**Screening crystals of space group I-4m2 that contain oxygen for a wanted net spin moment per atom**

Search over 10 crystals of space group I-4m2 that contain oxygen for a net spin moment per atom of 0.168 μB within 0.010 μB. Method: PBEsol in SIESTA 5.4.2, one candidate per run. Earlier calculations give the volume per atom of each candidate:

```
candidate  volume per atom (Å³)
TiVO4                    10.928
NbFeO4                   12.191
Li2FeCuO4                 8.476
TaFeO4                   12.189
Li2CoCuO4                 8.234
Hf2TiNbO8                10.197
FeSbO4                   12.781
NbVO4                    11.978
TiNbO4                   12.155
MnO                      12.020
```

In earlier results for crystals of space group I-4m2 that contain oxygen, volumes per atom and net spin moments per atom mostly move in opposite directions, a larger volume per atom going with a smaller net spin moment per atom. This guides the choice.

Start with FeSbO4: 0.000 μB. Too low, hence TiVO4, with volume per atom 10.928 Å³, which is smaller. It gives 0.160 μB. The result meets 0.168 μB within the tolerance, and this crystal is the one looked for.